## The volume per atom of AlP (wurtzite) as a function of strain along [1-100] under uniaxial stress

Using PET-OMat-S+D3(BJ) in UPET, we look for the strain along [1-100] under uniaxial stress at which AlP (wurtzite) reaches a volume per atom of 20.459 Å³, allowing a deviation of 0.010 Å³. We cannot choose the setting freely, because runs are possible only at 0, +1, +2 and +3 %.

A first calculation at 0 % yields 20.265 Å³.

As stretching a crystal usually gives it more volume, and the present value is too low, the search moves towards +2 %. With this setting we obtain 20.455 Å³. This agrees with the target within the tolerance, which concludes the search.